**Tuning the mean nearest-neighbour distance of ZnS (zinc blende) by share of S replaced by Se**

At which share of S replaced by Se does the mean nearest-neighbour distance of ZnS (zinc blende) come to 2.42 Å, to within 0.01 Å? This question is addressed through PBE calculations carried out in VASP 6.6.1. The available settings are limited to 0, 25, 50, 75 and 100 %, and calculations at intermediate values are not possible.

The initial run was made at 25 % and produced 2.38 Å. As the value is too low and the direction of the dependence is not yet known, a second run followed at 0 %, with the result 2.36 Å. A linear estimate from the last two results places the target at about 75 %. The run was made at 75 %, the closest setting available, and yielded 2.42 Å. The result is within the tolerance, so no further runs are required.

All of the runs discussed in this section are collected below in chronological order.

```json
[
  {"share replaced (%)": 25, "mean nearest-neighbour distance (Å)": 2.38},
  {"share replaced (%)": 0, "mean nearest-neighbour distance (Å)": 2.36},
  {"share replaced (%)": 75, "mean nearest-neighbour distance (Å)": 2.42}
]
```